# Finding the share of In replaced by Ga at which LaIn6 (P4/nbm) reaches a target lattice parameter a

To answer at which share of In replaced by Ga the lattice parameter a of LaIn6 (P4/nbm) reaches 6.4221 Å within 0.0300 Å, runs with PBEsol in VASP are carried out. Within this work, runs are possible at 0, 25, 66.7 and 100 % and at no other settings.

First, 66.7 % is tried, giving 6.2124 Å. One run does not reveal in which direction a higher value lies, so a second run is made at 100 %. The result is 5.9705 Å. From a straight line through the last two points, about 38 % should reach the target. Running at the nearest setting, 25 %, gives 6.4263 Å. Here the tolerance is met, and the search stops after three runs in total.